The target is an ionisation energy of 4.922 eV, with a tolerance of 0.060 eV. There are 11 films that contain sulfur to choose from. We calculate them one at a time, with LAK in VASP 6.6.1. Keep in mind how the structures were prepared. They were relaxed earlier with PBE.

Before we start, let us look at what is known. Earlier calculations provide the band gap of each candidate. The table lists them.

| candidate | crystal structure | film | band gap (eV) |
|---|---|---|---|
| SnPb2Se2S(11-20) | P3m1 | 8.6 Å | 1.31 |
| CuAgS(010) | Cmcm | 10.3 Å | 0.75 |
| Cd3TeSeS(100) | Imm2 | 8.9 Å | 1.59 |
| CdZnS2(11-20) | R3m | 8.0 Å | 2.62 |
| Pb2SeS(11-20) | R-3m | 4.3 Å | 1.97 |
| MgCdSeS(11-20) | R3m | 8.4 Å | 2.83 |
| Rh2S3(0001) | R-3c | 10.6 Å | 0.62 |
| Ge3TeSeS(010) | Cm | 6.0 Å | 0.99 |
| CdHgTeS(11-20) | – | 8 Å, Te at the surface | 1.05 |
| Mg3Te2S(10-10) | – | 12 Å, S at the surface | 3.10 |
| ZnS(10-10) | wurtzite | 10.0 Å | 3.02 |

Earlier work on films that contain sulfur gives us a hint. If the band gap is larger, the ionisation energy is mostly higher as well. We follow this hint when choosing.

The search starts at Ge3TeSeS(010). There the ionisation energy is 5.133 eV.

The result is above what we want. We turn to CuAgS(010), which has a smaller band gap of 0.75 eV. Its calculation gives 4.921 eV.

This is the crystal we were looking for. The search stops here.